## The defect formation energy of silicon vacancies in crystals that contain carbon: locating a match

We look for a crystal with a defect formation energy of 4.27 eV within 0.20 eV among 13 silicon vacancies in crystals that contain carbon. Each candidate gets its own PET-MAD-S 1.6 calculation in UPET.

Earlier calculations supply the maximum shift of a host atom for all candidates. We list them in the table below.

| candidate | crystal structure | defect | max. shift of a host atom (Å) |
|---|---|---|---|
| Si4Ge3SnC2 | Cm | Si vacancy (site 3 of 4), cell of 29 atoms | 0.41 |
| TiSi2C3 | P3m1 | Si vacancy (site 2 of 4), cell of 47 atoms | 0.31 |
| VSiC2 | P3m1 | Si vacancy (site 1 of 2), cell of 31 atoms | 0.24 |
| Si5Ge2C | Pm | Si vacancy (site 3 of 5), cell of 31 atoms | 0.63 |
| Si4GeC3 | P-4m2 | Si vacancy (next to 4 C), cell of 31 atoms | 0.23 |
| Si6GeSnC6 | R3m | Si vacancy (site 3 of 6), cell of 41 atoms | 0.50 |
| WSiC2 | R3m | Si vacancy, cell of 27 atoms | 0.34 |
| TiSiGeC | P3m1 | Si vacancy, cell of 35 atoms | 0.42 |
| Si4SnC | Imm2 | Si vacancy (site 2 of 4), cell of 29 atoms | 0.50 |
| Si4Ge3C | Amm2 | Si vacancy (next to 1 C), cell of 31 atoms | 0.58 |
| SnGeSiC | R3m | Si vacancy, −2% biaxial strain in the (0001) plane, cell of 27 atoms | 0.47 |
| Si15C | Amm2 | Si vacancy (site 5 of 11), cell of 31 atoms | 0.42 |
| MoSi3C4 | P3m1 | Si vacancy (site 3 of 3), cell of 31 atoms | 0.23 |

Earlier results on silicon vacancies in crystals that contain carbon guide the search. In that group, crystals whose maximum shift of a host atom is larger mostly have a lower defect formation energy.

The search begins with the Si vacancy in Si4Ge3SnC2 and obtains 2.75 eV. The result falls short of the target. Next comes the Si vacancy in WSiC2, whose maximum shift of a host atom is smaller at 0.34 Å, and it yields 4.13 eV. With this the target 4.27 eV is reached, and this crystal is our answer. The search uses two runs.